Here the question was which of 14 crystals that contain aluminium reaches a band gap of 3.660 eV, to within 0.100 eV. The candidates were done one after another with revPBE in VASP 6.6.1. The crystal structures themselves had been relaxed beforehand with a different method, PBEsol. What we did know from the start is the mean atomic mass of each crystal:

| candidate | structure | mean atomic mass (u) |
|---|---|---|
| ScAl2N3 | P3m1 | 23 |
| Al2AsP | F-43m | 40 |
| Al2O3 | R-3c | 20 |
| Al4CuRh | Cmmm | 46 |
| ScAl2BiO6 | R3 | 40 |
| Al2SnO4 | Ama2 | 34 |
| YAl2Ge2 | P-3m1 | 58 |
| ScAl2RuO6 | R3 | 30 |
| Al2GaN3 | P3m1 | 28 |
| Al4CuPt | Cmmm | 61 |
| GaAlAs2 | Ima2 | 62 |
| ScZnAlO4 | R3m | 29 |
| Al4SnPbO8 | Pm | 40 |
| Al4NiCu | Cmmm | 38 |

Earlier results for crystals that contain aluminium show that those with a higher mean atomic mass mostly have a smaller band gap. That gives a sensible way to choose which candidate to try.

The search begins with ScAl2BiO6. Its band gap is 3.017 eV. The value is too low. Going to a lower mean atomic mass leads to Al2SnO4 at 34 u, which gives 3.677 eV. This crystal is the answer, since its result is within the tolerance of the target.